## Finding the uniaxial strain along z that gives ZnSiP2 (chalcopyrite) a chosen volume per atom

At which uniaxial strain along z does ZnSiP2 (chalcopyrite) have a volume per atom of 18.89 Å³, within 0.03 Å³? Calculations with PBE in the unnamed plane-wave code provide the answer. Runs exist for -3, -2.25, -1.5, -0.75 and 0 % and for no other settings, so the question has to be answered on this grid.

Our first run is at 0 %. It gives 19.34 Å³. Our current result is too high. We know from physics that stretching a crystal usually gives it more volume. This points to −0.75 % as the next setting, and the calculation gives 19.20 Å³. The linear estimate from the last two runs is about −2.41 %. The nearest available setting is −2.25 %, and there the value is 18.91 Å³. Since this lies within the tolerance, no further runs are needed. In total the search took three runs.

For reference, the runs described in this section are gathered below, listed in the order in which they were performed.

```
strain (%)  volume per atom (Å³)
0                          19.34
−0.75                      19.20
−2.25                      18.91
```